This entry searches for the pressure at which Sn (I4_1/amd) has a volume per atom of 26.84 Å³, within 0.09 Å³. All runs use r2SCAN in VASP 6.6.1. Runs are available only at 0, 1.5, 3 and 4.5 GPa.

Starting at 0 GPa gives 27.60 Å³. So far the value is too high. The search moves to 1.5 GPa because pressure lowers the volume per atom. Result: 26.89 Å³. That is close enough to 26.84 Å³. Search done after two runs.